### The share of Sr replaced by La at which Sr (fcc) reaches a given density

At which share of Sr replaced by La does the density of Sr (fcc) reach 3.503 g/cm³, within 0.200 g/cm³? Calculations with PBEsol in VASP 6.6.1 answer this. Runs are possible only at 0, 25, 50, 75 and 100 %.

First run: 0 %. Result: 2.807 g/cm³. The first run sat at an end of the range. Its value was too low. So only the settings on one side are left. We try 50 % next and get 4.556 g/cm³. From the last two runs, a straight line puts the target at about 20 %. The nearest setting is 25 %. There we get 3.589 g/cm³. This is within the tolerance. The search ends.